## Finding a crystal with a target band gap among crystals that contain lithium

Among 12 crystals that contain lithium, we look for a band gap of 3.644 eV within 0.100 eV, calculating one candidate after another with r2SCAN+D3(BJ) in VASP. Before these calculations, all structures were relaxed with a different method, PBE+D3(BJ). The table below lists the mean atomic mass of each candidate, which is already known:

```
candidate   structure  mean atomic mass (u)
Li2Ag4O3        P-3m1                  54.8
LiAlI4          P-4m2                  90.3
Li2CuBr2Cl       P3m1                  45.4
LiLaPCl           R3m                  53.1
Li2Ag4S3        P-3m1                  60.2
LiO8             C2/m                  15.0
LiICl2           R-3m                  51.2
LiGaCl4          C2/m                  36.4
Li5PH2         P4/mmm                   8.5
LiDyPCl           R3m                  59.0
LiGaI4          P-4m2                  97.4
Li2TeO3          C2/c                  31.6
```

The choice is guided by earlier results for crystals that contain lithium: where the mean atomic mass is higher, the band gap is mostly smaller.

First, LiGaI4: the result is 0.000 eV.

To raise the value, the next candidate has a lower mean atomic mass. This is Li2TeO3 at 31.6 u, giving 3.682 eV.

The result is close enough to 3.644 eV, and this crystal completes the search.